### Finding the share of Y replaced by Pb that gives YS (rock salt) a chosen linear thermal expansion coefficient at 300 K

Problem: find the share of Y replaced by Pb for which the calculated linear thermal expansion coefficient at 300 K of YS (rock salt) lies within 0.40 ×10⁻⁶/K of 14.75 ×10⁻⁶/K. Method: PBEsol, in Quantum ESPRESSO. Only the following settings are available for runs: 0, 25, 50, 75 and 100 %.

A first calculation at 50 % yields 15.92 ×10⁻⁶/K.
The first value lies above the target. To learn which way to move, we add a run at 75 %, giving 19.28 ×10⁻⁶/K.
We moved away from the target, so the next run is at 25 %, on the opposite side. It gives 13.91 ×10⁻⁶/K.
The available settings 25 % and 50 % are neighbours, and the target of 14.75 ×10⁻⁶/K lies between their results, yet neither result is within the tolerance. The closest of the two is 25 %, with 13.91 ×10⁻⁶/K. A straight line between the two results reaches the target at about 35 %.